Runs with PBEsol in the unnamed code were used to locate the strain along [0001] under uniaxial stress at which the Fermi velocity of ThBi (R-3m) equals 5.2 ×10⁵ m/s to within 0.1 ×10⁵ m/s. Runs are restricted to the following settings: -2, -1, 0, +1 and +2 %.

The first run is at 0 % and gives 5.5 ×10⁵ m/s. The value is above the target. With a single point the direction is unknown, so I tried +2 % next, which gives 5.8 ×10⁵ m/s. A straight line through the last two runs reaches the target at about −2.0 %. The nearest available setting is −2 %, which gives 5.0 ×10⁵ m/s. From the last two runs, a linear estimate lands at about −1.0 %. At −1 %, the closest setting available, the result is 5.2 ×10⁵ m/s. The value is acceptably close to 5.2 ×10⁵ m/s, so no further runs are needed.

Below is each run in turn, in the same order as in the text above.

| strain (%) | mean Fermi velocity (×10⁵ m/s) |
|---|---|
| 0 | 5.5 |
| 2 | 5.8 |
| −2 | 5.0 |
| −1 | 5.2 |